# Searching among crystals of space group I4/mmm that contain phosphorus for a crystal with a set longitudinal speed of sound

Using PET-OMat-S in UPET, I calculate the longitudinal speed of sound of 10 crystals of space group I4/mmm that contain phosphorus one at a time until one reaches 3.719 km/s within 0.100 km/s.

I list below the known mean nearest-neighbour distance of the candidates, as obtained in earlier calculations.

\begin{tabular}{lr}
\hline
candidate & mean nearest-neighbour distance (Å) \\
\hline
CsV2P2 & 2.647 \\
CsZr2P2 & 2.899 \\
FeP & 2.302 \\
Ca4P2O & 2.536 \\
BaMnBiP & 2.842 \\
YNi2P2C & 2.036 \\
CsTi2P2 & 2.745 \\
Cd2Pt10AsP & 2.574 \\
Hf2Nb2PC2N & 2.268 \\
Zr2TaP3 & 2.574 \\
\hline
\end{tabular}

In earlier results for crystals of space group I4/mmm that contain phosphorus, the longitudinal speed of sound mostly went down when the mean nearest-neighbour distance went up. This guides the search.

The first candidate is BaMnBiP, with a longitudinal speed of sound of 2.732 km/s. Since this falls short, the next candidate should have a smaller mean nearest-neighbour distance. I choose CsV2P2, at 2.647 Å, and get 3.950 km/s. Linear estimate from the last two runs: a mean nearest-neighbour distance of about 2.684 Å. Of those left, CsTi2P2 (2.745 Å) is nearest and gives 3.777 km/s. This crystal meets the target, and I end the search.